Searching crystals of space group Imm2 for a target density

The target is a density of 3.784 g/cm³, with a tolerance of 0.500 g/cm³. We compute candidates from 13 crystals of space group Imm2 one after the other, using PBEsol in VASP.

For each candidate we already know the mean atomic mass, given below:

```
candidate    mean atomic mass (u)
PdPt                        150.8
InCuAg                       95.4
TaNb5As2P4                   76.6
Ga2In3Sb4As                 104.6
Si3Sn2                       64.3
Si2Ge3Sn                     65.5
FePt                        125.5
VMo3Si4Ge4                   61.8
Hg2SnTeS2                   118.6
Ga2SbP3                      59.0
NbRhIr2O8                    59.0
SnSiO4                       35.1
Al2InAs2P                    58.3
```

For crystals of space group Imm2, earlier results link a higher mean atomic mass with a higher density in most cases. The next choice relies on this. We begin with VMo3Si4Ge4 and find 7.381 g/cm³. The result lies above the target. We move to a lower mean atomic mass and choose SnSiO4 (35.1 u), which yields 2.776 g/cm³. This is too low, so we take a crystal with a higher mean atomic mass next: Al2InAs2P, whose mean atomic mass is 58.3 u. It gives 4.090 g/cm³. This crystal is the one the search looks for, and the search ends after three runs.